Problem: which of the 13 crystals that contain molybdenum has a formation energy of -0.2559 eV/atom, to within 0.0200 eV/atom? The formation energy is calculated with MS2 in VASP, one candidate at a time. Earlier calculations give the mean nearest-neighbour distance of each candidate, listed below.

| candidate | structure | mean nearest-neighbour distance (Å) |
|---|---|---|
| TaW2Mo | P4/mmm | 2.75 |
| NbMo2 | P4/mmm | 2.75 |
| MgMoN2 | P6_3/mmc | 2.13 |
| TiRu2Mo | P4/mmm | 2.62 |
| WMo3N4 | P-6m2 | 2.15 |
| MoAs | I4_1md | 2.54 |
| TaMo | P4/nmm | 2.75 |
| NbMoSi | P-62m | 2.56 |
| WMo2 | P4/mmm | 2.73 |
| NbMo | Cmmm | 2.78 |
| MoGe2 | I4/mmm | 2.66 |
| Ta3Mo5 | Pmmm | 2.74 |
| AgMo | P4/nmm | 2.68 |

For crystals that contain molybdenum, earlier results show the formation energy is mostly higher where the mean nearest-neighbour distance is larger. That points the way.

We begin with Ta3Mo5, which gives -0.1208 eV/atom. Since the value exceeds the target, we choose a smaller mean nearest-neighbour distance: MoGe2 (2.66 Å), which gives -0.2576 eV/atom. This is the crystal we were looking for, so the search ends here.